## Determination of the biaxial strain in the (001) plane at which ZrV2 (cubic Laves) attains a target volume per atom

The biaxial strain in the (001) plane at which the volume per atom of ZrV2 (cubic Laves) reaches 15.798 Å³, within 0.010 Å³, was sought by calculations at the PBEsol level with Quantum ESPRESSO 7.5. Only the settings -3.6, -2.4, -1.2 and 0 % can be used for the runs.

The first run, at 0 %, gave 15.910 Å³. So far the result is too high. It is known that stretching a crystal usually gives it more volume. Accordingly, -2.4 % is chosen as the next setting, and 15.802 Å³ is obtained. This lies within the tolerance, and the search is ended.